# Screening of films with (110) faces that contain arsenic for a target electron affinity

The question was which of 10 films with (110) faces that contain arsenic would reach an electron affinity of 4.84 eV, to within 0.03 eV. To answer it, the electron affinity was calculated for one candidate after another with PBEsol, using VASP 6.6.1.

Before the search, the mean nearest-neighbour distance of each candidate was collected from earlier calculations:

```json
[
  {"candidate": "Al5As2P3(110)", "crystal structure": "–", "film": "10 Å, As at the surface", "mean nearest-neighbour distance (Å)": 2.361},
  {"candidate": "Ga2AsN(110)", "crystal structure": "–", "film": "8 Å, N at the surface", "mean nearest-neighbour distance (Å)": 2.095},
  {"candidate": "Ga2SbAs(110)", "crystal structure": "–", "film": "9 Å, As at the surface", "mean nearest-neighbour distance (Å)": 2.524},
  {"candidate": "CdSnAs2(110)", "crystal structure": "I-42d", "film": "6.5 Å", "mean nearest-neighbour distance (Å)": 2.598},
  {"candidate": "Ga2AsP(110)", "crystal structure": "–", "film": "8 Å, As at the surface", "mean nearest-neighbour distance (Å)": 2.348},
  {"candidate": "Al7Sb2As5(110)", "crystal structure": "–", "film": "14 Å, Sb at the surface", "mean nearest-neighbour distance (Å)": 2.466},
  {"candidate": "BeSiAs2(110)", "crystal structure": "I-42d", "film": "7.5 Å", "mean nearest-neighbour distance (Å)": 2.251},
  {"candidate": "GaAs(110)", "crystal structure": "zinc blende", "film": "6.0 Å", "mean nearest-neighbour distance (Å)": 2.444},
  {"candidate": "Ga5Sb2As3(110)", "crystal structure": "–", "film": "10 Å, Sb at the surface", "mean nearest-neighbour distance (Å)": 2.462},
  {"candidate": "GaAlAs2(110)", "crystal structure": "Pmn2_1", "film": "7.2 Å", "mean nearest-neighbour distance (Å)": 2.500}
]
```

The choice was guided by earlier results for films with (110) faces that contain arsenic, in which a larger mean nearest-neighbour distance was mostly found together with a smaller electron affinity.

1. The first calculation was for Al7Sb2As5(110), and the result was 4.54 eV.
2. The value was too low. The next candidate therefore had a smaller mean nearest-neighbour distance: Ga2AsP(110), with 2.348 Å, which gave 4.09 eV.
3. Contrary to the rule of thumb, the result for Ga2AsP(110) was further from the target. So the mean nearest-neighbour distance was not all that counted, and I carried on with the search. Since the result was below the target, I moved to a smaller mean nearest-neighbour distance and took Ga2AsN(110) (2.095 Å). This gave 4.95 eV.
4. This was too high, so a crystal with a larger mean nearest-neighbour distance was chosen next: BeSiAs2(110), whose mean nearest-neighbour distance was 2.251 Å. It gave 4.81 eV.

This crystal was therefore the one sought, found after four runs.